### MoC (WC type) and pressure: a step-by-step search for a wanted bulk modulus

The task is to find the pressure at which MoC (WC type) has a bulk modulus of 373.37 GPa, give or take 2.00 GPa. We use PBEsol in VASP 6.6.1 and try one setting after another. Only 0, 2.5, 5 and 10 GPa are available as settings for the runs, and any answer must be chosen from among them.

To get started, we calculate at 2.5 GPa and obtain 383.31 GPa. So far the result is too high. With only one point we do not know which way the setting should move, so a second run at 0 GPa follows, giving 372.66 GPa. That result is close enough to the target, 373.37 GPa, and the search ends after two runs.